At which thickness of a film with (110) faces does the minimum direct gap of Al2AsP (Pmn2_1) come to 1.698 eV, within 0.010 eV? This is answered with PBEsol in Quantum ESPRESSO. The calculations cover only the settings 3.4, 6.8, 10.2 and 13.6 Å.

The first run, at 6.8 Å, gives 1.734 eV.

This lies above the target. To find the direction, a second run is made at 10.2 Å. The result is 1.697 eV. That is within the tolerance, so no further run is needed.